# Finding the pressure that sets the Fermi velocity of Cu (fcc)

For Cu (fcc) we seek the pressure that brings its Fermi velocity to 10.943 ×10⁵ m/s, allowing a tolerance of 0.008 ×10⁵ m/s. The calculations are run with PBEsol in GPAW 26.7.0. Runs are available at 0, 2.5, 5, 7.5 and 10 GPa only, so the answer must be sought among these settings.

The first run, at 7.5 GPa, gives 11.060 ×10⁵ m/s. This is too high, and a single run cannot tell us which way to go, so a second run is made at 10 GPa. It gives 11.098 ×10⁵ m/s. A straight line through the last two runs reaches the target at about −0.2 GPa. The nearest available setting is 0 GPa, which gives 10.938 ×10⁵ m/s. We are within the tolerance, so the search is complete.